At which pressure does the maximum atomic spin moment of FeCl3 (ReO3 type) come to 3.523 μB, within 0.007 μB? We answer this with calculations using PBE in VASP. Only the settings 0, 2, 4, 6 and 8 GPa were available for the calculations.

Starting with 0 GPa, we get 3.599 μB. With the first run at an extreme setting and its value too high, every remaining setting lies on one side of it. Of these, we take 2 GPa next, and it gives 3.563 μB.

Drawing a straight line through the last two results, we expect the target at about 4.2 GPa. The nearest setting we can use is 4 GPa. It gives 3.527 μB. The result is within the tolerance, so the search is complete after three runs in total.